Which of 15 crystals that contain gallium has a band gap of 1.402 eV, within 0.100 eV? The band gap is calculated with r2SCAN in VASP, one candidate at a time. The crystal structures were relaxed beforehand with PBEsol. For each candidate, the mean atomic mass is already available:

```
candidate    structure  mean atomic mass (u)
LiGaS2            P3m1                 35.20
V3Ga             Pm-3n                 55.64
GaAuS2            P3m1                 82.70
Mg3AlGaO6          R3m                 24.15
ScZnGaO4           R3m                 34.87
GaCd4CuO6         P2/m                 56.58
Al3Ga2In2P7      I-4m2                 47.63
GaAlAs2         Pmc2_1                 61.64
YScGaAu          F-43m                100.14
Ga2InBiO6           R3                 55.92
GaInAsN           P3m1                 68.37
Al4GaAs5           I-4                 55.23
AlGa4As3P2         R3m                 59.26
Al5GaAs6            Cm                 54.51
Al2GaCo2          P3m1                 48.31
```

Earlier results for crystals that contain gallium show that those with a higher mean atomic mass mostly have a smaller band gap. This guides the choice of the next candidate.

1. The first candidate is GaInAsN. Its band gap comes out as 0.000 eV.
2. The value lies below the target, so the next candidate needs a lower mean atomic mass. Al3Ga2In2P7, with 47.63 u, gives 1.879 eV.
3. Joining the last two results by a straight line suggests a mean atomic mass of about 52.90 u. Al5GaAs6, at 54.51 u, is the nearest remaining candidate and gives 1.783 eV.
4. The result is above the target. A crystal with a higher mean atomic mass is next, GaAlAs2 at 61.64 u, and it gives 1.444 eV.

The result meets the target value 1.402 eV. This crystal is the one sought, found after four runs.